Find the biaxial strain in the (010) plane for which the minimum direct gap of ZnBeTeSe (Pmm2) equals 2.537 eV, within 0.020 eV. The calculations use G0W0@HSE06 and run in VASP. Before these calculations, the structures had been relaxed with r2SCAN. Calculations are available only at -3, -2, -1 and 0 %.

We start at 0 %. The result is 2.782 eV. The first run used a setting at one end of the range, and its value is too high. Only settings on one side remain. The next run uses -1 %. It gives 2.672 eV. By a linear estimate, the target is reached at about -2.2 %. We take -2 %, the nearest setting. The run gives 2.526 eV. This is within the tolerance, so the search ends.